Problem: which of 9 crystals that contain platinum has a longitudinal speed of sound of 4.021 km/s within 0.060 km/s? The longitudinal speed of sound is calculated one candidate at a time with r2SCAN in the unnamed code. Earlier calculations give the following values of volume per atom for the candidates.

| candidate | structure | volume per atom (Å³) |
|---|---|---|
| Cu2PtRh | P4mm | 13.06 |
| HfPtRuSi2 | I-4m2 | 15.38 |
| TiPt3 | Cu3Au type | 15.07 |
| CrPt4 | I4/m | 15.02 |
| Ni3PtSi4 | Pm | 12.72 |
| ThPt2 | cubic Laves | 19.78 |
| Ta4NiPt | I422 | 16.54 |
| Cu2PtW | P4/mmm | 13.79 |
| PdPt3Te3Se5 | R3 | 21.64 |

Among crystals that contain platinum, a larger volume per atom has in earlier results mostly gone with a lower longitudinal speed of sound. The choice of candidates follows this rule. Calculation begins with HfPtRuSi2, which gives 5.479 km/s. The result exceeds the target. The next candidate has a larger volume per atom: PdPt3Te3Se5 (21.64 Å³), giving 3.826 km/s. Since the value lies below the target, ThPt2 is chosen for its smaller volume per atom of 19.78 Å³. It yields 4.019 km/s. This crystal is the one sought, and the search ends after three runs.